Which of 11 crystals that contain silicon has a formation energy of -0.336 eV/atom, within 0.020 eV/atom? I worked through them one at a time with rSCAN calculations in VASP.

Earlier calculations give the volume per atom of each candidate, listed in the table below.

```
candidate           volume per atom (Å³)
SiCO4 (P2_1)                       10.52
TiSiC2 (R3m)                       11.68
SiGe (zinc blende)                 21.42
SiGe2Sn (P-4m2)                    24.87
NiSi2 (fluorite)                   12.99
TaVSiGe (Pmm2)                     15.11
HgSiPN (P3m1)                      17.25
SiSb2 (Pa-3)                       25.06
SiGe2Pb (P-4m2)                    26.19
TaSi2B (P3m1)                      13.70
WMoSiC (P3m1)                      12.47
```

For crystals that contain silicon, earlier results show that those with a larger volume per atom mostly have a higher formation energy, so I used that to guide the choice. The first candidate is SiGe, and its formation energy comes out as 0.025 eV/atom. Since the value is too high, the next choice is TaVSiGe, whose volume per atom is smaller at 15.11 Å³. The result is -0.190 eV/atom. A straight line through the last two results puts the target at a volume per atom of about 10.83 Å³. Of the candidates left, SiCO4 comes nearest with 10.52 Å³, and it gives -1.968 eV/atom. Linearly, the last two results point to a volume per atom of about 14.73 Å³. The nearest remaining crystal is TaSi2B with 13.70 Å³. It comes out at 0.096 eV/atom. The straight line through the last two points hits the target around a volume per atom of 13.03 Å³. NiSi2 is closest among the rest, with 12.99 Å³, and gives -0.329 eV/atom. This crystal is the one I was searching for.